Search for a target maximum zone-centre phonon frequency without LO shift among crystals of space group R3m

Which of 12 crystals of space group R3m has a maximum zone-centre phonon frequency without LO shift of 686.4 cm⁻¹, within 20.0 cm⁻¹? To answer this, the maximum zone-centre phonon frequency without LO shift is calculated for one candidate at a time with PBE in CP2K. Values of the mean nearest-neighbour distance, taken from earlier calculations, are shown for every candidate in the table.

| candidate | mean nearest-neighbour distance (Å) |
|---|---|
| HfZnP2 | 2.44 |
| LiSnTeSe | 2.87 |
| TiSiC2 | 1.94 |
| ZrSiC2 | 1.98 |
| Hf2GeSn | 2.80 |
| MgSiN2 | 1.80 |
| YAlN2 | 2.00 |
| Ga5Sb2As2P | 2.51 |
| CrAgTe2 | 2.77 |
| CdSnTeS | 2.89 |
| Sc2PdPtBi2 | 2.82 |
| ZnSnAsP | 2.50 |

Guided by earlier results for crystals of space group R3m, in which a larger mean nearest-neighbour distance mostly came with a lower maximum zone-centre phonon frequency without LO shift, the search picks its candidates accordingly. First in line is Hf2GeSn. Its calculated maximum zone-centre phonon frequency without LO shift is 202.1 cm⁻¹. Because the last result is too low, YAlN2 is chosen next for its smaller mean nearest-neighbour distance, 2.00 Å. It yields 688.3 cm⁻¹. In total two runs were needed to find the crystal that was looked for.